The task is to find the pressure at which the basal-plane Drude plasma energy of In (I4/mmm) reaches 11.331 eV, within 0.020 eV. This is answered by calculations with PBEsol in the unnamed code. The settings for which runs can be made are limited to 0, 0.5, 1 and 2 GPa. Values between or beyond these cannot be calculated.

At 0.5 GPa, the first calculation yields 11.011 eV. As the value falls short of the target and one point gives no direction, a second calculation is carried out at 0 GPa. It yields 10.901 eV. A linear estimate from the last two results places the target at about 1.95 GPa. The closest setting available, 2 GPa, gives 11.338 eV. The result agrees with the target of 11.331 eV within the tolerance, so the search is complete after three runs.